Question: what strain along [0001] under uniaxial stress gives V2AlC (P6_3/mmc) a mean nearest-neighbour distance of 2.1772 Å, within 0.0008 Å? The runs below use PBEsol as implemented in the unnamed plane-wave code. Runs are available at 0, +1, +2 and +3 % and at no other settings.

At +3 %, the result is 2.1933 Å. Result so far: too high. It is known that stretching a crystal usually moves its atoms apart, which points to +1 %. That run gives 2.1824 Å. A linear estimate from the two latest runs gives about 0.0 %. The closest setting I can use is 0 %. It gives 2.1772 Å. That is within the tolerance, so the search ends here.